The question here is which pressure gives GaBPN (P3m1) a lattice parameter a of 3.136 Å, to within 0.004 Å. Calculations with WC, run in SIESTA, are used to answer it. We can perform runs at 0, 5, 10 and 15 GPa, but at no other settings.

We begin at 0 GPa, which yields 3.198 Å. So far the result is too high. It is known that pressure usually shortens the lattice parameters. The search therefore continues with 5 GPa, and the calculation returns 3.165 Å.

From the last two results a linear estimate of 9.4 GPa follows. The nearest available setting to this is 10 GPa, which gives 3.136 Å. This value satisfies the tolerance, so the protocol stops at this point.

The following table gathers the runs described so far, listed in the sequence in which they were performed.

```
pressure (GPa),a (Å)
0,3.198
5,3.165
10,3.136
```